The pressure is varied for Sb2Te3 (R-3m). The aim is a density of 7.2 g/cm³, with a tolerance of 0.1 g/cm³. VASP 6.6.1 computes each run with r2SCAN+D3(BJ). The available settings are 0, 2, 4, 6 and 8 GPa. No others can be used.

A run at 0 GPa comes first. It returns 6.4 g/cm³. The value so far is too low. We know that pressure raises the density. The next setting is therefore 2 GPa. It gives 6.7 g/cm³. A straight line through the last two runs reaches the target at about 5.3 GPa. The nearest available setting is 6 GPa. It gives 7.2 g/cm³. This is close enough. The search is complete after three runs.